Calculations with HSE06 in VASP were used to determine the strain along [010] under uniaxial stress for which Bi2S3 (Pnma) reaches a minimum direct gap of 1.796 eV, within 0.006 eV. We took structures that had already been relaxed with PBE+D3(BJ). Calculations are available only at -2, -1, 0, +1 and +2 %, so the answer is limited to these settings.

At -2 %, the starting point, the result is 1.927 eV.

With the first run at an extreme setting giving too high a value, there was only one way to go, and 0 % was run next, giving 1.874 eV.

From a straight line through the two latest points, the target should lie at about +2.9 %. The closest setting, +2 %, gives 1.798 eV.

With this the target of 1.796 eV is met within the tolerance, and the search is complete.

All of these runs are collected in the following table in the order in which they were carried out.

<table>
<tr><th>strain (%)</th><th>minimum direct gap (eV)</th></tr>
<tr><td>-2</td><td>1.927</td></tr>
<tr><td>0</td><td>1.874</td></tr>
<tr><td>2</td><td>1.798</td></tr>
</table>